A search among crystals that contain silicon for a given formation energy: progress report

Which of the 8 crystals that contain silicon reaches a formation energy of 0.592 eV/atom, within 0.090 eV/atom? We answer this by calculating candidates one at a time with PBEsol in GPAW.

The table below lists the volume per atom of each candidate, taken from earlier calculations.

```
candidate,structure,volume per atom (Å³)
TiVSiGe,Pmm2,14.320
Pt4Si3Ge,Cm,15.269
ZnCuAgSiSe4,I-4,22.189
ZrTiSi2,Cmmm,15.824
SnSiO3,cubic perovskite,9.965
CoSi,zinc blende,16.020
SnSiO3,R3m,10.035
TaSiGe2,R3m,22.558
```

Among crystals that contain silicon, a larger volume per atom has mostly gone together with a higher formation energy in earlier results. That trend helps decide which candidate to try next.

The first candidate is CoSi, and its formation energy comes out as 0.407 eV/atom.

Since the value is too low, we picked ZnCuAgSiSe4, which has a larger volume per atom of 22.189 Å³. The result is -0.341 eV/atom.

For ZnCuAgSiSe4 the value went the wrong way, which shows that the volume per atom alone does not decide the outcome. Since the value is too low, we picked TaSiGe2, which has a larger volume per atom of 22.558 Å³. The result is 0.627 eV/atom.

The result lies close enough to 0.592 eV/atom, which makes this crystal the one we wanted. The search ended after three runs.